At which strain along [001] under uniaxial stress does the volume per atom of Ba2ZrPbO6 (P4/mmm) come to 15.45 Å³, within 0.01 Å³? Calculations with r2SCAN, run in the unnamed code, are used to answer this. The available settings are limited to -1, 0, +1 and +2 %.

At -1 %, the first result is 15.19 Å³.

The value so far is too low. Since stretching a crystal usually gives it more volume, 0 % was run next. It gave 15.28 Å³.

A straight line through the last two runs reaches the target at about +1.9 %. The nearest available setting, +2 %, gives 15.45 Å³.

This result lies within the tolerance, so no further runs are needed. Total: three runs.

The table below lists the runs described above, in the sequence in which they were performed.

| strain (%) | volume per atom (Å³) |
|---|---|
| -1 | 15.19 |
| 0 | 15.28 |
| 2 | 15.45 |